The shear strain between [11-20] and [0001] at which the mean nearest-neighbour distance of TiTaSi2 (P-6m2) reaches 2.6352 Å, within 0.0020 Å, is sought by calculations with r2SCAN in GPAW. Calculations are available for 0, +1.12, +2.25 and +3.38 % only.

A first run at 0 % gives 2.6616 Å.

A value that is too high was obtained in the first run, which used the extreme setting. Only one side is therefore left, and +2.25 % is run next, giving 2.6364 Å.

The target is thus met within the tolerance after two runs.